For NaMg4Sc (F-43m), the task is to find the strain along [111] under uniaxial stress at which the volume per atom comes to 25.38 Å³, give or take 0.02 Å³. The runs were done with SevenNet-0 in SevenNet. Since the calculations can only be done at -2.4, -1.2, 0, +1.2 and +2.4 %, the question really comes down to which of these settings gets closest.

A first run at 0 % gives 25.48 Å³. The current result is too high, and stretching a crystal usually gives it more volume. Putting those two together, the next setting to try was −1.2 %. It gave 25.38 Å³. This result is within the tolerance, which ends the search.